We look for a longitudinal speed of sound of 9.16 km/s, within 0.20 km/s, among 10 crystals of space group Cmc2_1. Each candidate gets its own PBEsol calculation in the unnamed plane-wave code.

Below are the candidates with their volume per atom, taken from earlier calculations.

| candidate | volume per atom (Å³) |
|---|---|
| MnSe | 23.08 |
| Ag2SnTe2Se | 30.49 |
| K2SeS2 | 26.53 |
| B3P2N | 9.44 |
| Al3P2N | 16.32 |
| Ga3P2N | 16.67 |
| In3SbAs2 | 30.20 |
| Ba2SnAs2 | 31.79 |
| MoP2 | 14.36 |
| Al2GaN3 | 10.77 |

Earlier work on crystals of space group Cmc2_1 links volume per atom to longitudinal speed of sound. A larger volume per atom mostly comes with a lower longitudinal speed of sound. The choice of candidates follows this.

First comes In3SbAs2. The calculated longitudinal speed of sound is 3.80 km/s. Since the result is too low, the next choice is Al3P2N, with a smaller volume per atom of 16.32 Å³. The calculation gives 8.44 km/s. A linear estimate from the last two results points to a volume per atom of about 14.17 Å³. The closest candidate left is MoP2, with 14.36 Å³. Its result is 7.82 km/s. With MoP2, the value went the wrong way. The volume per atom alone does not decide the outcome. We go on. Since the result is too low, the next choice is Al2GaN3, with a smaller volume per atom of 10.77 Å³. The calculation gives 9.06 km/s. This crystal meets the target. No further candidates are needed.